Setting the minimum direct gap of GaP (wurtzite) by strain along [11-20] under uniaxial stress

Calculations with PBE in the unnamed plane-wave code were run to find the strain along [11-20] under uniaxial stress that brings the minimum direct gap of GaP (wurtzite) to 1.17 eV, within 0.01 eV. Only the following settings are available for the runs: -1.2, 0, +1.2 and +2.4 %.

The first run, at +2.4 %, gives 1.05 eV.

Because the opening run already used the outermost setting and came out too low, the search could move in one direction only. The next run used +1.2 %, with the result 1.17 eV. The target of 1.17 eV is met within the tolerance, and no further runs are needed.